Finding the biaxial strain in the (110) plane that gives GaP (zinc blende) a wanted mean nearest-neighbour distance

The aim is to find the biaxial strain in the (110) plane at which GaP (zinc blende) has a mean nearest-neighbour distance of 2.343 Å, to within 0.001 Å. Runs are made with r2SCAN in the unnamed code. Possible runs are restricted to the settings -1, 0, +1 and +2 %.

The first run, at 0 %, gives 2.361 Å.

Current value: too high. Because stretching a crystal usually moves its atoms apart, the search moves toward -1 %. Result: 2.344 Å.

With this, the target 2.343 Å is met within the tolerance. The search is complete.